Using G0W0@PBE in VASP, we calculated the band gap for one candidate at a time in order to find which of 11 crystals of three elements reaches 1.5 eV within 0.3 eV. Prior to these calculations, all structures were relaxed with PBE. The mean atomic mass of every candidate is known in advance and is given in the following table.

\begin{tabular}{lr}
\hline
candidate & mean atomic mass (u) \\
\hline
Ga3AlN4 (Cm) & 36.5 \\
Al4As3P (I-42m) & 45.5 \\
NaAlH4 (I4\_1/a) & 9.0 \\
AgBiSe2 (P3m1) & 118.7 \\
In2Si2O7 (C2/m) & 36.2 \\
NaScF4 (R-3m) & 24.0 \\
Ti2CO6 (C222) & 22.6 \\
HfTiO4 (I-4m2) & 48.4 \\
CsGaF4 (I-4m2) & 46.4 \\
Li2ClF (P4/mmm) & 17.1 \\
GaInP2 (Pmn2\_1) & 61.6 \\
\hline
\end{tabular}

The selection relied on a trend seen in earlier results for crystals of three elements, in which a higher mean atomic mass usually accompanies a smaller band gap. For the first candidate, NaScF4, the calculation gave 10.6 eV. Since the value was too high, AgBiSe2 was calculated next, its mean atomic mass of 118.7 u being higher. The result was 1.5 eV. As the value lies within the tolerance, this is the crystal sought, found after two runs.